Target: a volume per atom of 14.46 Å³, within 0.20 Å³. Candidates: 15 crystals that contain oxygen. Method: MACE-MPA-0 in MACE, one crystal per run.

For each candidate the mean atomic mass is known in advance. The values are as follows.

```
candidate      structure  mean atomic mass (u)
SrZr2PbO6           I4mm                 57.33
Gd2AlGaO6           C2/m                 50.72
Zr2Hf3SnO2            C2                108.58
Ti2InAgO6          I-42m                 41.44
NbTlO4              Cmmm                 60.21
Zr2HfGe2O10         R-3m                 44.41
ScSbO4              Cmmm                 38.45
BaCaHg2O4         P4/mmm                 80.32
Sr4ZrHfTi2O12     I4/mmm                 45.40
In2Si2O7            C2/m                 36.16
CsS2O6             Fd-3m                 32.56
NaZr2BiO6          Fm-3m                 51.04
MgZn4CdO6           P3m1                 41.19
HfTi3O8             C222                 37.51
HfSnO3              P4mm                 69.04
```

Earlier results for crystals that contain oxygen show that those with a higher mean atomic mass mostly have a larger volume per atom. We use this to guide the choice of the next candidate. We start with Sr4ZrHfTi2O12. It gives 13.35 Å³. Too low. We move to a crystal with a higher mean atomic mass, namely SrZr2PbO6 (57.33 u), which gives 15.08 Å³. According to a straight line through the two most recent results, the target corresponds to a mean atomic mass of about 53.05 u. The candidate closest to this value is NaZr2BiO6, with 51.04 u, and it produces 14.41 Å³. That result is within the tolerance, so this crystal is the one sought.